**Finding the pressure that gives TiH2 (I4/mmm) the phonon-limited resistivity at 300 K we want**

Our task is to find the pressure at which TiH2 (I4/mmm) has a phonon-limited resistivity at 300 K of 19.25 μΩ cm, within 0.20 μΩ cm. We shall do this by running r2SCAN calculations in the unnamed plane-wave code. Each calculation has to use one of the settings listed here: 0, 2.5, 5 and 7.5 GPa.

The first run, at 0 GPa, gives 22.57 μΩ cm.

Our first run sat at one end of the range of settings, and the value it gave was too high. The only way forward is towards the other end, so we try 5 GPa next and obtain 19.26 μΩ cm.

This lies within the tolerance, so the search is finished after two runs.